# Picking one of the crystals that contain magnesium to match a Young's modulus

Target: Young's modulus equal to 81.5 GPa within 3.0 GPa, among 10 crystals that contain magnesium. Method PET-MAD-S 1.6, code UPET 0.3.1, one candidate per run.

For reference, here is the volume per atom of every candidate, taken from earlier calculations:

| candidate | structure | volume per atom (Å³) |
|---|---|---|
| MgZn3Hg2Se6 | Cm | 25.44 |
| MgTiB4 | Immm | 8.96 |
| Mg5Te4S | R3m | 31.29 |
| Mg5Cd | P-62m | 21.88 |
| MgZnCdHgTe4 | Aem2 | 33.05 |
| MgCd2HgTe4 | Amm2 | 34.87 |
| Mg6Te5Se | Cmmm | 25.45 |
| MgNi | CsCl type | 13.62 |
| BaMgCl2F2 | Cm | 21.20 |
| Mg8Si3Ge | Pm-3m | 21.21 |

The choice is guided by earlier results for crystals that contain magnesium, where a larger volume per atom mostly came with a lower Young's modulus.

The first run, for BaMgCl2F2, gives 38.0 GPa.

Too low. Moving to a smaller volume per atom, I ran MgNi (volume per atom 13.62 Å³) and got 82.7 GPa.

This crystal meets the target within the tolerance. Total: two runs.